The target is a volume per atom of 10.6 Å³ for Sc4AlN5 (R-3m), with a tolerance of 0.1 Å³. The biaxial strain in the (0001) plane is varied between runs, each calculated with r2SCAN in the unnamed plane-wave code. At settings other than -1, 0, +1 and +2 %, no runs could be done.

At 0 %, the first calculation yields 10.8 Å³.

It is known that stretching a crystal usually gives it more volume. With the current value too high, the search therefore moves to -1 %, where the result is 10.6 Å³. With this value the tolerance is met, and the search is complete.